Can one of 10 crystals of space group P-3m1 reach a minimum direct gap of 0.52 eV? A match within 0.09 eV counts. We test candidates one after another with vdW-DF-C09, run in SIESTA.

Earlier calculations supply one number per candidate: its formation energy. The table gives these numbers.

| candidate | formation energy (eV/atom) |
|---|---|
| Zn2Al2S5 | -1.13 |
| Sc2GeSb2Se7 | -0.89 |
| Sc2GeSb2Te7 | -0.57 |
| Lu2O3 | -3.79 |
| CdH2O2 | -1.17 |
| Hf2CN4 | -1.43 |
| Ag2PbS2 | -0.37 |
| Mg3As2 | -0.65 |
| Sc2Zn2S5 | -1.62 |
| ScGaCu2O4 | -2.01 |

For crystals of space group P-3m1, earlier results point one way. When the formation energy is higher, the minimum direct gap is mostly smaller. That helps decide which candidate to try. For ScGaCu2O4, the first candidate, the minimum direct gap is 1.51 eV. The result is above the target. We turn to a crystal with a higher formation energy: Zn2Al2S5, at -1.13 eV/atom. Its result is 0.82 eV. A straight line through the last two results puts the target at a formation energy of about -0.75 eV/atom. Of the crystals left, Mg3As2 comes closest, at -0.65 eV/atom. It gives 0.92 eV. This goes the wrong way. Mg3As2 did not follow the trend, which shows that the formation energy alone does not decide. We continue. To bring the value down, we need a higher formation energy. Ag2PbS2 has -0.37 eV/atom and gives 0.39 eV. Draw a straight line through the last two points. It reaches the target at a formation energy of roughly -0.44 eV/atom. Sc2GeSb2Te7, at -0.57 eV/atom, is the closest match left. It gives 0.46 eV. That is close enough to 0.52 eV. The search among the crystals ends here.